I searched for the biaxial strain in the (0001) plane at which the calculated mean nearest-neighbour distance of MgPb2SeS2 (P-3m1) equals 2.852 Å within 0.002 Å. All runs used PBEsol in VASP. Only a fixed set of settings could be run, namely 0, +1, +2 and +3 %.

A first run at 0 % resulted in 2.831 Å.
The last result was too low, and because stretching a crystal usually moves its atoms apart, the following run used +2 %. It returned 2.853 Å.
This is within the tolerance, so the search ended there after two runs.